## Selecting among crystals of three elements by maximum zone-centre phonon frequency without LO shift

Which of 9 crystals of three elements has a maximum zone-centre phonon frequency without LO shift of 768 cm⁻¹, within 30 cm⁻¹? To answer this, the candidates are calculated one at a time with PET-MAD-S 1.6 in UPET. The candidates and their known values of mean atomic mass are shown below.

| candidate | structure | mean atomic mass (u) |
|---|---|---|
| GaAs3N4 | P3m1 | 44 |
| Mg4Sb2O9 | P-3c1 | 32 |
| CuAg5Sb2 | Pm | 106 |
| TiGa6W | C2/m | 81 |
| GeSn4C | Cm | 93 |
| LaIn2Sn | P4/mmm | 122 |
| In6AsP5 | Cm | 77 |
| LuWAs3 | R-3c | 117 |
| VInC2 | R3m | 47 |

For crystals of three elements, a higher mean atomic mass mostly goes with a lower maximum zone-centre phonon frequency without LO shift. The search uses this as a guide.

The first calculation is for GeSn4C. Its maximum zone-centre phonon frequency without LO shift is 587 cm⁻¹.

This falls short of the target. The next crystal, In6AsP5, has a lower mean atomic mass of 77 u. Its result is 327 cm⁻¹.

The result for In6AsP5 moved away from the target. This goes against the rule of thumb. So the mean atomic mass is not all that counts. The search goes on. Since the value lies below the target, we turn to Mg4Sb2O9, whose mean atomic mass is lower at 32 u. It gives 753 cm⁻¹.

This crystal fits. Three runs were made in all.